**Which of the crystals of space group P4/mmm comes closest to the wanted elastic constant C44**

The goal is a crystal with an elastic constant C44 of 48 GPa, within 4 GPa, from among 12 crystals of space group P4/mmm. Each candidate is computed separately using SevenNet-l3i5 in SevenNet. The volume per atom of each candidate is known from earlier calculations and is listed below.

| candidate | volume per atom (Å³) |
|---|---|
| ScInN2 | 12.3 |
| NaYPb2O6 | 15.0 |
| Ba2HfPbO6 | 15.6 |
| Sr3Fe2NiO6 | 14.3 |
| ScAlN2 | 10.2 |
| GaAlAs2 | 19.0 |
| TiTaRu2 | 15.3 |
| NbSeF2 | 21.5 |
| TaCuIr2 | 14.8 |
| NaAu2N | 21.2 |
| TiCrN2 | 9.3 |
| ScGaN2 | 10.8 |

Among crystals of space group P4/mmm, a larger volume per atom has mostly gone with a lower elastic constant C44 in earlier results. The choice of candidates follows this.

The first candidate is TaCuIr2. Its elastic constant C44 comes out as 90 GPa.

A value above the target calls for a larger volume per atom. The choice is GaAlAs2, whose volume per atom is 19.0 Å³, and its result is 19 GPa.

To raise the value, a candidate with a smaller volume per atom is taken: Ba2HfPbO6, at 15.6 Å³. The result is 69 GPa.

The search yields no result. By the rule of the search and the values obtained so far, the required volume per atom is between 15.6 Å³ and 19.0 Å³. The candidates not yet tried all fall outside this range. The closest value, 69 GPa, belongs to Ba2HfPbO6.